We look for a density of 6.519 g/cm³, within 0.100 g/cm³, among 11 crystals that contain zinc. Each candidate gets its own PET-OMAD-S calculation in UPET. The mean atomic mass is known for every candidate. It is given below:

| candidate | structure | mean atomic mass (u) |
|---|---|---|
| Zn2HgTeSe2 | P3m1 | 103 |
| MgZnCdSe3 | P3m1 | 73 |
| Zn2SnPbSb2As2 | Fmm2 | 106 |
| ZnBeS2 | R3m | 35 |
| Zn5Ga3 | R-3m | 67 |
| Zn4Se3O | P-43m | 64 |
| SrCaZnN2 | Cmcm | 44 |
| ZnHg2Te3 | I-4m2 | 142 |
| Zn2AlAg2As | P4mm | 75 |
| MgZn3O4 | Pm-3m | 36 |
| ZnF2 | fluorite | 34 |

Earlier work on crystals that contain zinc links mean atomic mass to density. A higher mean atomic mass mostly comes with a higher density. The choice of candidates follows this. The first candidate is Zn4Se3O. Its density comes out at 5.545 g/cm³. This is too low. The next candidate should have a higher mean atomic mass. Zn2HgTeSe2, at 103 u, gives 6.500 g/cm³. This crystal meets the target. No further candidates are needed.